This page records a search for the biaxial strain in the (001) plane that gives AlHO2 (Pmn2_1) a minimum direct gap of 5.141 eV, within 0.050 eV. All runs were made with PBE+D3(BJ) in GPAW. Runs may be carried out at -1.5, 0, +1.5 and +3 %, and at no other settings.

The first run is made at 0 %, and 5.856 eV is obtained. The result is too high, and the direction cannot be told from a single run. At +3 %, 5.167 eV is then found. With this, the target of 5.141 eV is met within the tolerance, and the search is ended.